The effective electron mass across crystals of space group P3m1: looking for a given value

There are 16 crystals of space group P3m1 to choose from. The target is an effective electron mass of 0.157 mₑ, with a tolerance of 0.030 mₑ. The candidates are calculated one after another with SCAN in GPAW. The atomic positions and cells were relaxed with r2SCAN beforehand. For each candidate, the minimum direct gap is already known from earlier work. The table shows these values.

| candidate | minimum direct gap (eV) |
|---|---|
| Si3CO8 | 5.8 |
| ScAgS2 | 2.3 |
| Si3SnO8 | 3.9 |
| ZnCdO2 | 0.3 |
| MgZrN2 | 3.4 |
| GaBN2 | 3.9 |
| GaInN2 | 0.6 |
| AlGeP | 1.3 |
| ZnCdSe2 | 1.1 |
| MgCdSe2 | 1.7 |
| YGaN2 | 1.4 |
| GaAlN2 | 3.5 |
| ScGaN2 | 2.6 |
| Al2Ga3InP6 | 1.6 |
| ZnCdTe2 | 1.0 |
| CdPbSeS | 1.1 |

We use a trend to guide the search. For crystals of space group P3m1, earlier results link a larger minimum direct gap to a larger effective electron mass in most cases. The search begins with Si3SnO8. Its effective electron mass is 0.786 mₑ. The value lies above the target. A crystal with a smaller minimum direct gap is therefore next. This is GaInN2, at 0.6 eV. The result is 0.079 mₑ. A straight line through the last two results puts the target at a minimum direct gap of about 1.0 eV. Of the remaining candidates, ZnCdTe2 comes nearest, with 1.0 eV. It gives 0.089 mₑ. Since the value is too low, the search moves to a larger minimum direct gap. The next candidate is YGaN2, with 1.4 eV. It gives 0.148 mₑ. This crystal meets the target. No further candidates need to be checked.